Selecting a crystal by effective electron mass from crystals that contain oxygen

Which of 10 crystals that contain oxygen has an effective electron mass of 0.795 mₑ, within 0.020 mₑ? We calculate the effective electron mass for one candidate at a time with PBEsol in SIESTA. Earlier calculations give the minimum direct gap of each candidate, as listed below.

| candidate | structure | minimum direct gap (eV) |
|---|---|---|
| Cs2TaNbO6 | Fm-3m | 1.469 |
| Ba2TaAlO6 | Fm-3m | 3.563 |
| SrMoSnO6 | P312 | 2.014 |
| ZrHfTi2O8 | Pm | 3.085 |
| LaGaAu2O4 | C2/m | 1.042 |
| CdAgPO4 | Cmcm | 1.683 |
| ScGaO3 | C2/m | 3.326 |
| ZrSnO3 | P4mm | 1.990 |
| Ba2TaBiO6 | R-3 | 2.538 |
| YIn3O6 | R3 | 2.064 |

For crystals that contain oxygen, earlier results indicate that the minimum direct gap and the effective electron mass mostly rise together. The search therefore picks candidates by their minimum direct gap.

First, we calculate Cs2TaNbO6 and obtain 0.383 mₑ. The result lies below the target. We move to a larger minimum direct gap and take Ba2TaBiO6 (2.538 eV), which yields 0.463 mₑ. Too low, so we turn to ScGaO3, whose minimum direct gap of 3.326 eV is larger. It gives 0.430 mₑ. The value for ScGaO3 departs from the target instead of approaching it, so the minimum direct gap alone does not guide the search reliably. Further candidates follow. Since the value is too low, the next choice is Ba2TaAlO6, with a larger minimum direct gap of 3.563 eV. The calculation returns 0.806 mₑ. That identifies the crystal in question, which ends the search after four runs.